Using GPAW with r2SCAN, we change the pressure for AlGaInP3 (Cm) until its mean nearest-neighbour distance lies within 0.0020 Å of 2.3811 Å. Only 0, 1, 2 and 4 GPa are available as settings for the runs.

At 0 GPa, the first result is 2.3957 Å.

So far the result is too high, and pressure usually brings the atoms closer together. The search therefore moves to 1 GPa and obtains 2.3865 Å.

A linear estimate based on the last two runs gives about 1.6 GPa. The closest setting available is 2 GPa, with 2.3778 Å.

Result: no suitable setting. The target 2.3811 Å falls between the results of the adjacent settings 1 GPa and 2 GPa, both outside the tolerance. Best is 2 GPa, with 2.3778 Å, and a linear estimate gives about 1.6 GPa.